Which of 12 crystals that contain copper has a formation energy of −1.3724 eV/atom, within 0.0600 eV/atom? Calculations with PBEsol in VASP are run for one candidate at a time. Earlier calculations give the mean nearest-neighbour distance of each candidate. The values are listed below.

```
candidate	structure	mean nearest-neighbour distance (Å)
In4NiCu7	P-3m1	2.613
CoCu3Pt3	Imm2	2.500
Ni3Cu2PdSn2	Pn-3m	2.598
Mg2Cu3O5	I-4m2	1.943
Zr2CoCu	Pm	2.624
CuAgSn	R-3m	2.579
SrCuPbO3	Imm2	2.130
Ga2Cu	antifluorite	2.487
Cu2HgSiTe3S	Cm	2.403
Al3Cu2Pt	P4/mmm	2.596
TaCuS3	Pnma	2.265
Cu2SO	P-4m2	2.036
```

Earlier work on crystals that contain copper links the mean nearest-neighbour distance to the formation energy. Where the mean nearest-neighbour distance is larger, the formation energy is mostly higher as well. This guides the selection.

The calculation begins with CuAgSn and yields 0.0575 eV/atom. The result is above the target. Moving to a smaller mean nearest-neighbour distance leads to Mg2Cu3O5, whose mean nearest-neighbour distance is 1.943 Å. The calculation gives −1.3361 eV/atom. This crystal meets the target of −1.3724 eV/atom within the tolerance. Two runs were needed in total.